Target: a lattice parameter c of 4.3337 Å for ZrH2 (I4/mmm), within 0.0100 Å. The setting varied is pressure, and each run is carried out with PBEsol in the unnamed code. Calculations can be carried out only at 0, 4, 8 and 16 GPa, so any answer is restricted to these settings.

At 4 GPa, the initial run yields 4.2664 Å. Because pressure usually shortens the lattice parameters and the current value is too low, the workflow selects 0 GPa as the next setting. It returns 4.3320 Å. This lies within the tolerance, so the search ends.